**Selecting crystals of 5 elements by their band gap**

We sought the crystal among 9 crystals of 5 elements whose band gap is 3.734 eV, within 0.200 eV. The band gap was calculated for one candidate at a time with HSE06@PBE in GPAW. Structural relaxation was carried out earlier with a separate method, PBEsol.

The table below gives the known mean atomic mass for each candidate.

\begin{tabular}{lrr}
\hline
candidate & structure & mean atomic mass (u) \\
\hline
HfSi2Ge3Sn2O16 & Pmm2 & 39 \\
Ba4HfSnPb2O12 & I4/mmm & 73 \\
Al2Ga2SbAsP2 & C2 & 57 \\
BaSr4Ta2Nb2O15 & P3m1 & 53 \\
ZrHfSiGeO8 & I-4 & 42 \\
Zn3AlGa2In3O12 & Cm & 43 \\
Cs2AgBiI5Br & I4mm & 130 \\
Li2H4BrClO2 & P2\_1/m & 17 \\
Al2In2SbAsP2 & Pm & 68 \\
\hline
\end{tabular}

The search is guided by a trend seen in earlier results for crystals of 5 elements. In these, a higher mean atomic mass is mostly accompanied by a smaller band gap.

1. The first calculation, for Al2In2SbAsP2, gave 1.045 eV.
2. Since the value was below the target, we chose a crystal with a lower mean atomic mass. The choice was HfSi2Ge3Sn2O16, at 39 u, which gave 3.643 eV.

It is therefore the crystal that was looked for. The search required two runs.